## Searching crystals that contain yttrium for a target band gap

Using LDA in VASP, candidates from 12 crystals that contain yttrium are calculated one after the other until one has a band gap within 0.100 eV of 2.219 eV. No relaxation was part of these runs. The structures had already been relaxed with PBE.

Known mean atomic mass for all candidates:

```
candidate,mean atomic mass (u)
Y2TaNbO8 (Immm),48.3
YGa9In2N12 (P1),46.4
LaYH2O2 (P4/nmm),43.6
Y4MgScIr2 (R-3m),101.2
YScAlInN4 (Pmm2),41.5
YAl3O6 (C2/m),26.6
YFeCu (Imma),69.4
YHO (P4/nmm),35.3
Y3Sc2InN6 (P3m1),46.3
YScAlInN4 (Cm),41.5
YScPb (I4/mmm),113.7
LaYSc2O6 (P-3m1),41.4
```

Earlier results for crystals that contain yttrium show that those with a higher mean atomic mass mostly have a smaller band gap. This guides the choice among the candidates.

1. A first calculation on Y4MgScIr2 returns 0.000 eV.
2. Since this falls short, a candidate with a lower mean atomic mass is chosen: Y2TaNbO8 (48.3 u), which returns 2.238 eV.

That matches the target within tolerance, and the search ends with this crystal.